Calculations with PBEsol in VASP show at which biaxial strain in the (001) plane the strain normal to the plane of AlCuBrN (I2_12_12_1) comes to -0.7 %, within 0.2 %. The available settings are -1.6, -0.8, +0.8 and +1.6 %. No others can be used.

The first run, at -0.8 %, gives 0.8 %. The value so far is too high. It is known that a crystal that is stretched in a plane usually gets thinner across it. The next run therefore used +1.6 % and gave -1.5 %. By a linear estimate from the last two runs, the target lies near +0.77 %. The closest setting is +0.8 %. Its result is -0.8 %. The result lies within the tolerance. No further runs are needed.